**Value of share of Ge replaced by Si giving a required density for Ge3C2 (Imm2)**

Which share of Ge replaced by Si gives Ge3C2 (Imm2) a density of 3.657 g/cm³, within 0.100 g/cm³? This is determined with r2SCAN in VASP 6.6.1. Calculations can be run at 0, 16.7, 66.7, 83.3 and 100 % only.

At 0 % the result is 5.863 g/cm³. Run one, at the limit of the range, gave too high a value, which leaves the settings on one side. Of these, 66.7 % is next and yields 4.128 g/cm³. By a straight line through the last two runs, the target lies near 85 %. At 83.3 %, the nearest available setting, the result is 3.637 g/cm³. That is close enough to the target, so the search stops here.